The aim is to find the pressure at which Sr2ZrHfO6 (Fm-3m) has a minimum direct gap of 3.741 eV, within 0.008 eV. Each run is a PBE calculation in Quantum ESPRESSO. Before these calculations, all structures were relaxed with PBEsol. Calculations are limited to 0, 5, 10 and 15 GPa.

The search begins at 0 GPa, which gives 3.631 eV.

The value from the first run, taken at a range limit, is under the target. The search continues on the one open side with 10 GPa, which gives 3.739 eV. This matches the target within tolerance. Two runs in total.